In this exercise we look for the biaxial strain in the (110) plane at which ZrHf3O8 (P-4m2) has a band gap of 6.22 eV, within 0.02 eV. The calculations are done with HSE06@PBE in GPAW 26.7.0. The crystal structures used here had been relaxed beforehand with another method, PBEsol. The setting cannot be varied freely here, because results can be obtained at -3, -2, -1 and 0 % and at no other values.

Our first run is made at 0 %, and it gives 6.39 eV.

With the first setting taken from one end of the range, the value it gives is too high, and so the search can only continue in one direction. Moving on to −1 %, we obtain 6.33 eV.

Drawing a straight line through the last two results, we expect the target near −2.8 %. We therefore run at −3 %, the closest setting available, and obtain 6.04 eV.

From a linear estimate through the last two runs, the target should lie near −1.8 %. The closest setting on offer is −2 %, which gives 6.22 eV.

That is close enough to 6.22 eV to meet the tolerance, and the search is therefore finished.